The share of Ca replaced by Sr at which CaS (rock salt) reaches a given density

Task: find the share of Ca replaced by Sr at which CaS (rock salt) has a density of 3.638 g/cm³, within 0.050 g/cm³. The runs use PET-OMAD-S in UPET. Runs are possible only at 0, 25, 50, 75 and 100 %.

First run: 0 %. Result: 2.681 g/cm³. The first value was too low, and it came from an end setting. Only one direction is open. The next run uses 25 % and gives 2.968 g/cm³. A linear estimate from the last two runs gives about 83 %. The closest setting we can use is 75 %. The result is 3.493 g/cm³. Draw a straight line through the last two results. It meets the target near 89 %. So the next run is at 100 %, which gives 3.737 g/cm³. Settings 75 % and 100 % are neighbours. The target 3.638 g/cm³ lies between their results. Neither result is close enough. 100 % comes closest, with 3.737 g/cm³. On a straight line between the two, the target is reached at about 90 %.